**Search among crystals that contain tin for a specified density**

The aim was to find which of 10 crystals that contain tin has a density of 4.48 g/cm³ to within 0.20 g/cm³. Candidates were calculated one after another with VASP 6.6.1 at the PBE level.

The mean atomic mass of each candidate, which is already known, is listed in the following table.

| candidate | mean atomic mass (u) |
|---|---|
| SnBrCl3 (P4mm) | 61 |
| Sn3S5 (P4/mmm) | 65 |
| WSn (CsCl type) | 151 |
| CuSn3 (Fm-3m) | 105 |
| SnTe3 (Fd-3m) | 125 |
| Sn3Br (Cu3Au type) | 109 |
| Cu2ZnSnSe4 (I-4) | 78 |
| SnF2 (P2_12_12_1) | 52 |
| Be3SnCl2 (P6/mmm) | 36 |
| PtSn2Te3 (R-3m) | 136 |

For crystals that contain tin, earlier results indicate that the density is mostly higher when the mean atomic mass is higher. This relation was applied in selecting the candidates.

1. For CuSn3, the first candidate, the density was calculated as 7.30 g/cm³.
2. This result is too high, so a crystal with a lower mean atomic mass was chosen next: Sn3S5, whose mean atomic mass is 65 u. It gave 5.14 g/cm³.
3. According to a linear estimate, the target corresponded to a mean atomic mass of about 53 u. The next candidate was SnF2 (52 u), which gave 4.53 g/cm³.

This crystal is therefore the one that was sought, and the search was ended.